**Tuning the strain normal to the plane of TiWO4 (I-4m2) through the biaxial strain in the (001) plane**

The aim of this part of the work was to locate the biaxial strain in the (001) plane for which the strain normal to the plane of TiWO4 (I-4m2) equals 0.4 % within a tolerance of 0.1 %. The calculations were carried out with PBEsol+U in VASP. Since runs are possible only at -2, -1, +1 and +2 %, the answer is restricted to these values.

The search started from -2 %, which gives a value of 1.0 %. It is known that a crystal that is stretched in a plane usually gets thinner across it. As the current result was too high, this pointed to +1 % as the next setting, and the run there gave -0.4 %. Drawing a straight line through the last two points suggests that the target is reached at roughly -0.7 %. At the nearest available setting, -1 %, the calculation yields 0.4 %. The result is thus within the tolerance, and the search concluded after three runs in total.